Films that contain indium: matching a target ionisation energy

Which of 12 films that contain indium has an ionisation energy of 5.16 eV, within 0.09 eV? Each candidate is calculated in turn. The calculations use HSE06@PBE in GPAW. The crystal structures were relaxed beforehand with PBEsol.

The band gap of every candidate is known from earlier calculations. It is listed below.

| candidate | crystal structure | film | band gap (eV) |
|---|---|---|---|
| AlIn2P3(11-20) | P3m1 | 8.1 Å | 2.057 |
| Y2AlInN4(11-20) | P3m1 | 5.4 Å | 1.907 |
| GaInP2(11-20) | P3m1 | 4.0 Å | 2.603 |
| Li2In2SeS3(11-20) | – | 8 Å, Se at the surface | 3.331 |
| GaInO3(0001) | R-3 | 9.4 Å | 3.481 |
| CsInSe3(010) | P2_1/c | 11.8 Å | 2.561 |
| Ga2InAs2P(100) | I-4m2 | 8.1 Å | 1.526 |
| InTlI2(010) | – | 12 Å, Tl at the surface | 1.755 |
| Al2Ga2In2Sb3As3(100) | – | 8 Å, Sb at the surface | 0.925 |
| AlIn2Sb3(11-20) | P3m1 | 4.5 Å | 1.715 |
| InI(010) | – | 12 Å, In at the surface | 1.804 |
| GaIn2AsP2(010) | Imm2 | 6.1 Å | 0.977 |

The candidates are films that contain indium. For such films that contain indium, earlier results link a larger band gap with a higher ionisation energy in most cases. The choice relies on this link.

A first calculation for GaInO3(0001) gives 7.66 eV. This lies above the target. The search moves to a smaller band gap. The candidate is Ga2InAs2P(100) (1.526 eV), and it gives 5.26 eV. Too high. The next pick is GaIn2AsP2(010), whose band gap is smaller, at 0.977 eV. The result is 5.24 eV. This crystal is the one sought. The search ends.